## Target Fermi velocity of AlNi (CsCl type): search over strain along [001] under uniaxial stress

The Fermi velocity of AlNi (CsCl type) is to reach 6.760 ×10⁵ m/s, within 0.006 ×10⁵ m/s, by choice of the strain along [001] under uniaxial stress. Runs use PBE in CP2K 2026.2. Runs are possible only at the following settings: 0, +1.2, +2.4 and +3.6 %.

At 0 % the result is 6.825 ×10⁵ m/s.

Run one, at the limit of the range, gave too high a value, which leaves the settings on one side. Of these, +1.2 % is next and yields 6.803 ×10⁵ m/s.

A straight line through the last two runs reaches the target at about +3.5 %. The nearest available setting, +3.6 %, gives 6.706 ×10⁵ m/s.

Taking the last two runs as a straight line, the target falls at about +2.3 %. The closest setting available, +2.4 %, yields 6.762 ×10⁵ m/s.

This is within the tolerance. The search is complete after four runs.